# LiAlO2 (P4_12_12): the share of Li replaced by Na required for a given volume per atom

For LiAlO2 (P4_12_12), the share of Li replaced by Na was sought at which the volume per atom equals 10.4 Å³, within 0.1 Å³. The answer was obtained from PBEsol calculations in VASP 6.6.1. No runs can be made at settings other than 0, 25, 50, 75 and 100 %.

At 25 %, the first run gave 11.1 Å³. Too high a value was obtained, and one run does not show which way to go. A second run at 50 % gave 11.6 Å³.

Since the value moved away from the target, a run on the other side at 0 % followed and gave 10.5 Å³. This agrees with the target of 10.4 Å³ within the tolerance. In total, three runs were made.